The aim was to find the biaxial strain in the (11-20) plane at which the minimum optical phonon frequency of LiHF2 (R-3m) reached 151 cm⁻¹, within 1 cm⁻¹. Calculations with PBEsol in VASP were used to answer this. The workflow allowed runs at 0, +1.5, +3 and +4.5 % and at no other settings.

The search began at +4.5 %, which gave 136 cm⁻¹. The first run sat at one end of the range of settings and fell short of the target. With settings left on one side only, +3 % was chosen next. It gave 143 cm⁻¹.

A linear estimate from the last two runs put the target at about +1.3 %, so the next run was made at the nearest available setting, +1.5 %. It gave 151 cm⁻¹. The run at +1.5 % gave 151 cm⁻¹, which met the target of 151 cm⁻¹. The search took three runs.